We look for the strain along [111] under uniaxial stress at which the minimum direct gap of Si (diamond) reaches 2.451 eV, within 0.030 eV, and answer this with LDA calculations in CP2K. At present the workflow accepts just the settings 0, +1, +2 and +3 %.

At +2 %, the first calculation yields 2.286 eV. Since the value is too low and one point gives no direction, we make a second run at +1 %. It yields 2.466 eV. This is within the tolerance, so the search ends.